### Search over strain along [111] under uniaxial stress for a target volume per atom of InSb (rock salt)

This section records a search for the strain along [111] under uniaxial stress at which the volume per atom of InSb (rock salt) equals 27.981 Å³ to within 0.008 Å³. All runs used PET-MAD-S 1.6 in UPET. The answer has to come from runs at -1, -0.5, 0, +0.5 and +1 %, as I cannot run at any other setting.

The first run, at -0.5 %, gives 28.025 Å³. The current value is too high. From physics, stretching a crystal usually gives it more volume. The next setting is therefore -1 %, and there the value is 27.983 Å³. With this result the search is finished, after two runs in total.